# Search over biaxial strain in the (001) plane for a chosen maximum atomic spin moment of Ta2Co11NiMo2 (Amm2)

At what biaxial strain in the (001) plane does the maximum atomic spin moment of Ta2Co11NiMo2 (Amm2) come to 0.17 μB within 0.01 μB? I determined this with PBE calculations in SIESTA 5.4.2. The crystal structures were relaxed beforehand with PBEsol, not with the method used here. The available runs cover -2.25, -1.5, -0.75 and 0 % and nothing in between.

I start at -0.75 % and get 0.28 μB. The result lies above the target. I do not yet know which way to go, so I try -1.5 %, which gives 0.23 μB. The linear estimate from the last two points is -2.40 %. I take -2.25 % as the nearest available setting. It gives 0.17 μB. This result meets the target within the tolerance, and three runs were enough.

Each run discussed in this entry appears in the following table, in the order it was made.

```
strain (%)	max. spin moment of an atom (μB)
-0.75	0.28
-1.5	0.23
-2.25	0.17
```